### Target band gap: a search among crystals of three elements

We are looking among 12 crystals of three elements for one with a band gap of 1.9 eV, give or take 0.1 eV. Candidates are calculated one by one with RPBE in ABINIT 10.8.3. We did not relax the structures in this step. That had already been done with PBEsol.

Each candidate's mean atomic mass is known beforehand and is listed here.

```
candidate	mean atomic mass (u)
Ga4Sb3As (R3m)	89.9
GaInO3 (R3c)	46.5
Ga2InP3 (I-4m2)	57.9
Hf3GeO8 (P-4m2)	61.3
TiGeO3 (cubic perovskite)	33.7
HfGe3O8 (C2/m)	43.7
AgTcO4 (I4_1/a)	44.8
GaInP2 (P-4m2)	61.6
BaTiO3 (P4mm)	46.6
AlBN2 (R3m)	16.5
Sc3InN4 (P-6m2)	38.2
HfSn3O8 (Pmmm)	55.2
```

Earlier results for crystals of three elements show that a higher mean atomic mass mostly goes with a smaller band gap. We use that to guide the choice.

Our first run is on AlBN2, which gives 3.2 eV. The result is above target, so a higher mean atomic mass is called for. GaInO3 has 46.5 u and comes out at 1.9 eV. So this is the one, and the search ends here.